Selecting from crystals that contain oxygen by shear modulus

Among 9 crystals that contain oxygen, we seek one with a shear modulus of 32.9 GPa ± 2.0 GPa, computing candidates in turn with MACE-MPA-0 using MACE 0.3.16.

The formation energy of each candidate is known from earlier calculations, as listed below.

\begin{tabular}{lr}
\hline
candidate & formation energy (eV/atom) \\
\hline
LaYTi2O6 (P4/mmm) & -3.2391 \\
MgAlGa3CdO8 (R3m) & -2.2255 \\
K2Y2S3O (Pm) & -2.0921 \\
Ti3AlO6 (R3) & -3.0052 \\
KHgAs3O6 (R3) & -1.2653 \\
Si2GeSn3O12 (P1) & -2.0233 \\
Be3CdO4 (I-42m) & -2.2293 \\
Lu2Si2O7 (C2/m) & -3.4555 \\
Sc4Cu3AgO8 (R-3m) & -2.4673 \\
\hline
\end{tabular}

Earlier results show that crystals that contain oxygen with a higher formation energy mostly have a lower shear modulus. The selection follows this trend.

For Be3CdO4, the first candidate, the shear modulus is 77.5 GPa. Too high. A higher formation energy is needed, so KHgAs3O6 (formation energy −1.2653 eV/atom) is calculated, giving 4.3 GPa. The result falls short of the target. Next is K2Y2S3O, with a lower formation energy of −2.0921 eV/atom, which yields 25.9 GPa. Too low. A lower formation energy is needed, so MgAlGa3CdO8 (formation energy −2.2255 eV/atom) is calculated, giving 65.7 GPa. The search ends without a match. The results so far and the guiding rule place the wanted formation energy between −2.2255 eV/atom and −2.0921 eV/atom, but no untried candidate falls in this interval. The closest result is that of K2Y2S3O, at 25.9 GPa.